Among 15 crystals that contain germanium, we look for one with a minimum direct gap of 1.21 eV, within 0.07 eV. The minimum direct gap is calculated with rVV10 in VASP for one candidate after another. Earlier calculations have already provided the mean nearest-neighbour distance for all candidates. They are collected in the following table.

\begin{tabular}{lrr}
\hline
candidate & structure & mean nearest-neighbour distance (Å) \\
\hline
Ge4Te2SeS & Pm & 2.6136 \\
GeSnO2 & P4mm & 2.1643 \\
MgGeSn2O4 & Pm & 2.0705 \\
Hf2SiGeO8 & I-4m2 & 1.7776 \\
GeSb2Te4 & R-3m & 3.0574 \\
Sc2GeTe4 & R-3m & 2.9381 \\
GeBiSb3S7 & P3m1 & 2.7528 \\
GeBiSb3Te7 & P3m1 & 3.0902 \\
Ge3I5Br & P3m1 & 3.0190 \\
SrMoGeO6 & P312 & 2.0050 \\
GeBi2Te2Se2 & R3m & 2.9865 \\
HfGeN2 & R-3m & 2.3022 \\
ZrGeN2 & R-3m & 2.3196 \\
Lu2Ge2O5 & P-3m1 & 2.2860 \\
SiGe2 & I-4m2 & 2.4647 \\
\hline
\end{tabular}

Among crystals that contain germanium, a larger mean nearest-neighbour distance has mostly gone together with a smaller minimum direct gap in earlier results, and this guides our choice.

1. The first candidate is GeSb2Te4, and its minimum direct gap comes out as 0.28 eV.
2. The value lies below the target. Moving to a smaller mean nearest-neighbour distance, we calculate GeBiSb3S7, whose mean nearest-neighbour distance is 2.7528 Å, and get 0.43 eV.
3. The result is below the target. We therefore try ZrGeN2, with a smaller mean nearest-neighbour distance of 2.3196 Å, and obtain 1.20 eV.

This value is within the tolerance, so this crystal is the one we wanted.